Finding the biaxial strain in the (010) plane at which Ta2NiS5 (Cmcm) reaches a target volume per atom

In this exercise, we look for the biaxial strain in the (010) plane at which Ta2NiS5 (Cmcm) has a volume per atom of 18.073 Å³, to within 0.020 Å³. The calculations use LDA in SIESTA. Keep in mind that runs exist for -0.5, 0, +0.5 and +1 % only.

The calculation at 0 % comes out at 17.952 Å³.

So far the value is too low. Since stretching a crystal usually gives it more volume, the next run uses +0.5 %, which gives 18.070 Å³. That meets the target of 18.073 Å³ within the tolerance, and the search ends.